**Locating a target band gap among crystals that contain caesium**

Calculations with PBE in GPAW, made for one candidate at a time, are to find which of 12 crystals that contain caesium has a band gap of 1.22 eV, within 0.20 eV.

From earlier calculations, the formation energies of the candidates are as follows.

| candidate | structure | formation energy (eV/atom) |
|---|---|---|
| Cs5RbCl6 | P2/m | −1.96 |
| Cs2CuF4 | I4/mmm | −2.22 |
| Cs3As5O9 | P31m | −1.41 |
| CsTlAs2F12 | P-1 | −2.26 |
| CsMn2P2 | I4/mmm | −0.50 |
| Cs2ZnCdBr3Cl3 | P3m1 | −1.45 |
| Cs2InAuI6 | P4/mmm | −0.95 |
| CsLiTa2O6 | Fm-3m | −2.41 |
| CsNaF3 | cubic perovskite | −2.10 |
| Cs2ZrZn3F12 | R-3m | −2.85 |
| CsK3Cd2Hg2Sb4 | Pm | −0.39 |
| Cs3As2I9 | P-3m1 | −0.96 |

The choice of candidates rests on earlier results for crystals that contain caesium: in these, a higher formation energy usually comes with a smaller band gap.

Cs2InAuI6 is taken first, with a result of 0.00 eV. To raise the value, a crystal with a lower formation energy is needed. Cs2ZnCdBr3Cl3, with −1.45 eV/atom, gives 3.31 eV. A linear estimate from the last two results places the target near a formation energy of −1.13 eV/atom. The closest remaining candidate is Cs3As2I9, at −0.96 eV/atom, which yields 1.33 eV. It is thus the crystal that was looked for.